For ZnS (R3m), we searched for the strain along [0001] under uniaxial stress yielding a transverse strain of -0.210 % within 0.040 %, with each run calculated at the PBEsol level in VASP. Runs can be carried out only at -1.5, -0.75, +0.75 and +1.5 %, with no intermediate settings.

Starting at +1.5 %, we obtain -0.361 %.
So far the value is too low. It is known that a crystal that is stretched in one direction usually shrinks across it, and the search therefore continues with -0.75 %, for which we obtain 0.193 %.
A straight line through the last two runs reaches the target at about +0.89 %. The nearest available setting is +0.75 %, which gives -0.183 %.
This agrees with the target of -0.210 % within the tolerance, and the search therefore ends here.